The biaxial strain in its plane at which SiGeSn2Se8 (single layer) has an ionisation energy of 6.49 eV (tolerance 0.02 eV) is determined from a series of HSE06 calculations with VASP. Structures: relaxed with PBE prior to the calculations reported here. Calculations are available only at 0, +1.2, +2.4 and +4.8 %.

The search begins at 0 % with a result of 6.28 eV. The value from the first run, taken at the outermost setting, was too low. This left one side of the range open, and +2.4 % was tried next, with the result 6.49 eV. This satisfies the tolerance for the target value 6.49 eV, and the search ends after two runs.